**Searching crystals that contain tellurium for a crystal with the wanted effective electron mass**

The question is which of 10 crystals that contain tellurium has an effective electron mass of 1.19 mₑ, within 0.01 mₑ. I calculate the effective electron mass with GLLB-SC in GPAW, one candidate at a time. I relaxed the crystal structures beforehand with r2SCAN, a different method from the one behind these values.

The minimum direct gap of each candidate is known from earlier calculations and appears in the table below.

| candidate | structure | minimum direct gap (eV) |
|---|---|---|
| Cd2TeSe | P-4m2 | 1.1 |
| ZnCd3Te2Se2 | Amm2 | 1.1 |
| GeSn2Te2Se | P3m1 | 0.7 |
| ZnCd3Te2Se2 | Cm | 1.1 |
| Mg8TeSe3S4 | P3m1 | 3.1 |
| ZrTeH2O6 | R-3 | 5.4 |
| Zn3HgTe4 | P3m1 | 0.8 |
| Cd6Te4SeS | P3 | 1.0 |
| Mg2TeS | P4/mmm | 3.0 |
| Be4TeSe3 | P-43m | 3.4 |

For crystals that contain tellurium, earlier results show the minimum direct gap and the effective electron mass mostly rising together. I use this to pick the next candidate. I start with Mg2TeS, which gives 0.31 mₑ. Since the result lies below the target, I pick ZrTeH2O6, whose minimum direct gap is larger at 5.4 eV. It gives 1.19 mₑ. That is within the tolerance, so this is the crystal the search was for.